# Mg2ZnCl6 (C2/m): biaxial strain in the (001) plane required for a given mean nearest-neighbour distance

The aim was to find the biaxial strain in the (001) plane at which the mean nearest-neighbour distance of Mg2ZnCl6 (C2/m) reached 2.4709 Å, within 0.0020 Å. This was determined by calculations with MACE-MPA-0+D3(BJ) in MACE 0.3.16. Calculations could be carried out only at -2, -1, 0, +1 and +2 %.

The first run, at +1 %, gave 2.4890 Å. 0 % was tried next and gave 2.4802 Å. It had been chosen because the value was too high and because stretching a crystal usually moves its atoms apart. From the last two runs, a linear estimate placed the target at roughly -1.1 %. The nearest setting available was -1 %, which gave 2.4718 Å. The target of 2.4709 Å was thereby met within the tolerance, and the search ended after three runs.